Which of 9 crystals of space group P4/mmm that contain nitrogen has a Fermi velocity of 9.0 ×10⁵ m/s, within 0.2 ×10⁵ m/s? To answer this, I calculated the Fermi velocity of one candidate after another with LDA in FLEUR. All calculations used structures that had previously been relaxed with PBEsol.

Each candidate's mean atomic mass is known in advance, as shown in the table below.

```
candidate  mean atomic mass (u)
ZrHfN2                    74.43
TiCrCN                    31.47
ZrTaN2                    75.05
ZrVN2                     42.55
Ti2CN                     30.44
ZrCrCN                    42.31
ZrWN2                     75.77
Hf2CN                     95.75
HfCrCN                    64.13
```

Earlier results for crystals of space group P4/mmm that contain nitrogen show that those with a higher mean atomic mass mostly have a higher Fermi velocity. I used this to guide the choice of the next candidate. Starting with ZrWN2, I obtain 6.2 ×10⁵ m/s. Since the result falls short of the target, the next candidate has a higher mean atomic mass. I took Hf2CN (95.75 u) and obtained 8.9 ×10⁵ m/s. That is within the tolerance of the target, and I stopped the search at this crystal.